# CoNiPt (Imm2): the biaxial strain in the (001) plane that gives a chosen in-plane stress

This search looks for the biaxial strain in the (001) plane that gives CoNiPt (Imm2) an in-plane stress of 5.616 GPa, within 0.500 GPa. All runs use EAM in LAMMPS. Calculations can be done for -2, -1, +1 and +2 % and for no other settings.

First setting -2 %. The value comes out as -5.476 GPa. More stretching needs more tensile stress. The value so far is too low. So -1 % is tried next. It gives -2.737 GPa.

The last two points on a straight line give about +2.0 % for the target. The run goes to +2 %, the nearest option, and gives 5.316 GPa. This is within the tolerance. The search ends here.